# Finding the biaxial strain in the (0001) plane that gives Na3ICl2 (P-3m1) a wanted band gap

The aim is to find the biaxial strain in the (0001) plane at which Na3ICl2 (P-3m1) has a band gap of 3.086 eV, to within 0.007 eV. Runs are made with PBE in VASP 6.6.1. Only the following settings can be run: 0, +0.8, +1.6 and +2.4 %.

At 0 % the result is 2.961 eV.

First run: extreme setting, value too low. Only the settings on one side remain, so +1.6 % comes next. Result: 3.052 eV.

From the last two results, a straight line meets the target at roughly +2.20 %. The run at +2.4 %, the closest available, gives 3.091 eV.

Since this lies within the tolerance, the setting is accepted and the search ends.